### Zr3HfC3N (R3m): determination of the biaxial strain in the (0001) plane required for a specified volume per atom

At what biaxial strain in the (0001) plane does Zr3HfC3N (R3m) have a volume per atom of 12.531 Å³, within 0.020 Å³? This is determined by calculation, using PBEsol in Quantum ESPRESSO 7.5. Runs are limited to 0, +0.8, +1.6 and +2.4 %, and no intermediate settings are available.

Starting at 0 %, the value obtained is 12.391 Å³. The value so far is too low. Since stretching a crystal usually gives it more volume, the next setting is +1.6 %, on the side this indicates. It gives 12.680 Å³. A straight line through the last two runs suggests +0.78 %. The nearest setting that can be used is +0.8 %, giving 12.535 Å³. That is close enough to the target, and the search stops at this point.

A complete record of the runs, in order of execution, is given in the table below.

```
strain (%)  volume per atom (Å³)
0                         12.391
1.6                       12.680
0.8                       12.535
```